This workflow searches 8 crystals with the wurtzite structure for one whose band gap equals 0.354 eV to within 0.060 eV, calculating candidates one after another with rev-vdW-DF2 in VASP. Structural relaxation was carried out earlier with PBE, and the relaxed structures served as input for these calculations.

The mean atomic mass of every candidate is already known and is listed in the table below.

```
candidate  mean atomic mass (u)
GaP                          50
InAs                         95
SiGe                         50
AlP                          29
InP                          73
BP                           21
ZnTe                         96
SiC                          20
```

Earlier results for crystals with the wurtzite structure indicate that a higher mean atomic mass mostly goes with a smaller band gap, and the workflow uses this to choose among the candidates. Starting the search, GaP is calculated first and gives 1.225 eV. This is too high, so the next candidate should have a higher mean atomic mass. The choice is InP, whose mean atomic mass is 73 u, and it gives 0.368 eV. This crystal satisfies the target within the tolerance, which ends the search after two runs.